We want the minimum direct gap of V2ZnCdO7 (C2) to be 2.46 eV, within 0.01 eV, and vary the biaxial strain in the (001) plane to get there. The calculations use LDA in Quantum ESPRESSO. The available settings are 0, +0.75, +1.5 and +2.25 %. Runs at other values are not possible.

A first calculation at 0 % gives 2.37 eV. First run: extreme setting, value too low. Only the settings on one side remain, so +0.75 % comes next. Result: 2.39 eV. Not far enough yet. The next setting, +2.25 %, lies further in the same direction and gives 2.46 eV. This is within the tolerance, so the search stops here.